The question was at which share of Al replaced by Ti the volume per atom of AlN (rock salt) reached 8.3 Å³, within 0.1 Å³. We answered it with PET-OMAD-S calculations in UPET 0.3.1. We could run the calculations at 0, 25, 50, 75 and 100 % and at no other settings.

A first run at 75 % came out at 9.2 Å³.

This was too high. With one run only, the direction was unknown. A run at 25 % gave 8.6 Å³.

From the last two runs, a straight line gave about 0 %. We took 0 %, the closest available. It gave 8.3 Å³.

That met the tolerance. The search was over after three runs.

The table below lists all runs in the order they were made.

| share replaced (%) | volume per atom (Å³) |
|---|---|
| 75 | 9.2 |
| 25 | 8.6 |
| 0 | 8.3 |